Target: a density of 5.8 g/cm³ (tolerance 0.4 g/cm³) among 9 crystals that contain germanium. I run PBEsol in GPAW on one candidate after another. For all candidates the mean atomic mass is known beforehand, as listed here:

| candidate | structure | mean atomic mass (u) |
|---|---|---|
| Si3Ge5 | Amm2 | 55.9 |
| HfTiSi3Ge | C2 | 63.9 |
| AlCuGeSe4 | I-4 | 68.4 |
| Hf2Si4Ge3C3 | P3m1 | 60.3 |
| Ta6Si2Ge | P-62m | 134.9 |
| VGeSn | Fdd2 | 80.8 |
| V4Ge5Sn | Imm2 | 68.6 |
| W6Si2Ge | P-62m | 136.9 |
| Li2GePbTe4 | I-4 | 100.5 |

Earlier results for crystals that contain germanium show that those with a higher mean atomic mass mostly have a higher density. I use this to choose the next candidate.

I begin with Ta6Si2Ge and get 13.7 g/cm³. Too high. I switch to a lower mean atomic mass, choosing V4Ge5Sn at 68.6 u: 6.7 g/cm³. A straight line through the last two results puts the target at a mean atomic mass of about 60.1 u. Of the candidates left, Hf2Si4Ge3C3 is nearest (60.3 u), and it gives 5.8 g/cm³. It matches 5.8 g/cm³ within the tolerance, so this is the crystal I wanted.